Using PBE in VASP, we calculate the density of 15 crystals of space group C2/c one after the other until one reaches 1.937 g/cm³ within 0.400 g/cm³.

For every candidate the mean atomic mass is already known. The table gives it.

| candidate | mean atomic mass (u) |
|---|---|
| Li5TiP3 | 19 |
| Li2PbO3 | 45 |
| HfTiVN3 | 53 |
| Ta2NbC3 | 82 |
| Ca3Al2N4 | 26 |
| HfTaVC3 | 74 |
| SrNiSi2O6 | 30 |
| KMnS2 | 40 |
| Ta3NbC4 | 85 |
| AuSbS2 | 96 |
| LiTaO3 | 47 |
| V2O5 | 26 |
| Al2SiO5 | 20 |
| CaNiSi2O6 | 25 |
| CsGaS2 | 67 |

Earlier calculations on crystals of space group C2/c reveal a trend: the crystals with a higher mean atomic mass mostly show a higher density as well. The search follows this trend.

We begin with CsGaS2, which gives 3.354 g/cm³. Too high a value calls for a lower mean atomic mass. With 53 u, HfTiVN3 fits, and its calculation yields 8.691 g/cm³. Contrary to the rule of thumb, HfTiVN3 takes us further from the target. The mean atomic mass alone does not decide the outcome, and the search goes on. Since the result exceeds the target, the next candidate has a lower mean atomic mass. We take Li5TiP3 (19 u) and find 1.947 g/cm³. This is the crystal the search looks for, and the search ends after three runs.